**Matching a required effective electron mass within crystals that contain gallium**

Among 13 crystals that contain gallium, one with an effective electron mass of 0.168 mₑ (tolerance 0.020 mₑ) is sought. The effective electron mass is calculated candidate by candidate using TASK in GPAW. Before these calculations, the structures had been relaxed using r2SCAN.

Previously calculated values of the minimum direct gap are as follows for each candidate.

```
candidate           minimum direct gap (eV)
GaBN2 (P-4m2)                         4.640
Ga2CdSnAs4 (I-42m)                    0.711
NaGa2CuTe4 (I-42m)                    0.604
YGaIn2N4 (Pm)                         1.612
Al2GaInSb4 (P-4m2)                    1.334
GaN (wurtzite)                        3.091
GaAgSiSe4 (I-4)                       3.095
GaAuHg2Se3S (Cm)                      0.497
GaAuSiSe4 (I-4)                       2.174
GaAl3N4 (P-4m2)                       4.656
Ga2CdGeAs4 (I-42m)                    0.932
Ga2CdSiAs4 (I-42m)                    1.341
GaAsS4 (I-4)                          2.875
```

In earlier results for crystals that contain gallium, those with a larger minimum direct gap have mostly had a larger effective electron mass. This trend, which holds for crystals that contain gallium, is used to guide the choice. Ga2CdSnAs4 is tried first and gives 0.047 mₑ. Since this lies below the target, the next candidate is Ga2CdSiAs4, with a larger minimum direct gap of 1.341 eV. It gives 0.089 mₑ. Drawing a straight line through the two latest results gives a minimum direct gap of about 2.526 eV. GaAsS4, with 2.875 eV, is the nearest of those remaining and gives 0.956 mₑ. A straight line through the last two results puts the target at a minimum direct gap of about 1.481 eV. Of the candidates left, YGaIn2N4 comes nearest (1.612 eV), and it gives 0.170 mₑ. This crystal is therefore the one that was looked for, and no further candidates need checking.